We want the lattice parameter c of TaVO5 (Cmmm) to come to 7.172 Å, within 0.002 Å, by changing the pressure. Calculations with r2SCAN in VASP show when it does. The choice is limited to 0, 1.5, 3, 4.5 and 6 GPa, the only settings at which runs can be made.

Start with 0 GPa: the result is 7.195 Å.

So far the result is too high. We know that pressure usually shortens the lattice parameters, so we move to 3 GPa and get 7.172 Å. That is close enough to the target of 7.172 Å, and we are done after two runs.